For Mn2MoSnO7 (Cm), the biaxial strain in the (001) plane is sought at which the volume per atom equals 13.198 Å³ to within 0.030 Å³. Each run uses LDA in VASP. Calculations are available only at -2, -1, 0, +1 and +2 %.

We start at 0 %, which gives 13.353 Å³. It is known that stretching a crystal usually gives it more volume. With the value so far too high, the search moves to -1 %, which yields 13.212 Å³. This meets the target of 13.198 Å³ within the tolerance, and no further runs are needed.